The aim is to find, among 12 crystals of space group Pa-3, a crystal with a Debye temperature of 157 K, allowing 20 K. Calculations with PET-OMat-S+D3(BJ) in UPET 0.3.1 are done for one candidate after another.

As a starting point, the following table gives the volume per atom of each candidate, taken from earlier calculations.

| candidate | volume per atom (Å³) |
|---|---|
| SrTe2 | 39.764 |
| MgTe2 | 28.362 |
| ScHO2 | 8.836 |
| GaAs | 21.002 |
| SnO2 | 11.355 |
| AlAs | 20.807 |
| InAs | 25.812 |
| BeTe2 | 22.116 |
| LuHO2 | 9.908 |
| InHO2 | 9.629 |
| CaTe2 | 34.705 |
| TlHO2 | 10.830 |

Among crystals of space group Pa-3, a larger volume per atom has mostly gone together with a lower Debye temperature in earlier results, and the search makes use of this.

1. The first candidate is SrTe2, and its Debye temperature comes out as 93 K.
2. Being below the target, this result leads us to CaTe2, which has a smaller volume per atom of 34.705 Å³. The calculation returns 150 K.

Since this result falls within the tolerance, this is the crystal that was sought, found after two runs.